**Tuning the lattice parameter a of ZrRuPb2O6 (Fm-3m) by pressure**

At which pressure does the lattice parameter a of ZrRuPb2O6 (Fm-3m) come to 8.0430 Å, within 0.0050 Å? Calculations with r2SCAN, run in VASP, are used to settle this. The available settings are 0, 2, 4 and 8 GPa, and runs at any other setting are not possible.

The initial run is made at 0 GPa and returns 8.1016 Å. The value obtained so far is too high. Because pressure usually shortens the lattice parameters, the search moves to 2 GPa, which gives 8.0732 Å. A linear estimate based on the last two runs gives about 4.1 GPa, and the run at the nearest available setting, 4 GPa, results in 8.0461 Å. The result is within the tolerance, so the workflow accepts it and stops the search.